**Adjustment of the mean nearest-neighbour distance of Sb2Se2O (P4/nmm) by strain along [100] under uniaxial stress**

At which strain along [100] under uniaxial stress does the mean nearest-neighbour distance of Sb2Se2O (P4/nmm) come to 2.5130 Å, to within 0.0010 Å? Calculations with PBE+D3(BJ) in Quantum ESPRESSO 7.5 are used to answer this. Calculations are available only at the following settings: -3, -2, -1 and 0 %.

At 0 %, the initial calculation yields 2.5156 Å.

So far the result is too high. It is known that stretching a crystal usually moves its atoms apart. The search therefore moves to -1 %, which yields 2.5095 Å. Between the neighbouring settings -1 % and 0 % the result passes the target of 2.5130 Å, but neither setting comes within the tolerance. The setting 0 % gives the closest value, 2.5156 Å. Interpolating linearly, the target would be reached at roughly -0.4 %.